**Finding the pressure that gives CoNi2PdSi8 (Cm) a chosen mean nearest-neighbour distance**

Calculations in VASP 6.6.1 with r2SCAN are used here. They should find the pressure at which CoNi2PdSi8 (Cm) reaches a mean nearest-neighbour distance of 2.292 Å, within 0.001 Å. We may pick from 0, 1.5, 3 and 6 GPa. No other setting can be run.

The search begins at 1.5 GPa, with a result of 2.310 Å. Our value is too high. Because pressure usually brings the atoms closer together, the search moves toward 6 GPa. That run gives 2.292 Å. It meets the tolerance. In total the search took two runs.